**On the choice of biaxial strain in the (0001) plane that gives Ga2TeSe (P6_3mc) a desired volume per atom**

We ask what biaxial strain in the (0001) plane brings the volume per atom of Ga2TeSe (P6_3mc) to 27.8 Å³, allowing a deviation of 0.1 Å³. The answer is sought through calculations with r2SCAN+D3(BJ) in VASP. At our disposal are runs at the settings -1.6, -0.8, 0, +0.8 and +1.6 % and at no others, and it is within this set that the answer has to be found.

The first run, at 0 %, gives 27.4 Å³.
It is known that stretching a crystal usually gives it more volume. With the current value too low, this fixes the side on which the search must continue, and the run with +0.8 % returned 27.8 Å³.
The result falls within the tolerance of the target, and the search is complete after two runs.